### Which biaxial strain in the (110) plane gives Li (fcc) the wanted product of resistivity and mean free path

The aim is the biaxial strain in the (110) plane at which the product of resistivity and mean free path of Li (fcc) comes to 9.80 ×10⁻¹⁶ Ω m², within 0.02 ×10⁻¹⁶ Ω m². The runs use optB86b-vdW in VASP. No setting other than 0, +1.2, +2.4 and +3.6 % can be run.

Starting at 0 %, the value is 9.52 ×10⁻¹⁶ Ω m². Starting from an end of the range gave a value that was too low. All remaining settings lie on one side, and +1.2 % is next. The result is 9.66 ×10⁻¹⁶ Ω m². Drawing a straight line through the last two points puts the target near +2.4 %. At +2.4 %, the nearest available setting, the value is 9.81 ×10⁻¹⁶ Ω m². The result lies close enough to 9.80 ×10⁻¹⁶ Ω m², within the tolerance, and the search is complete.